We want the pressure that brings the minimum optical phonon frequency of HfO2 (P4_2/nmc) to 108.3 cm⁻¹, with a tolerance of 1.0 cm⁻¹. To find it, we run calculations with PBEsol in VASP at several settings. Keep in mind that results can be obtained for 0, 4, 8 and 12 GPa only, so those are the settings we can check.

At 0 GPa, the first calculation gives 93.9 cm⁻¹.

We began at one end of the range and got a value below the target. The search can only continue in one direction now. Trying 4 GPa gives 108.8 cm⁻¹. We are within the tolerance now, and the search stops.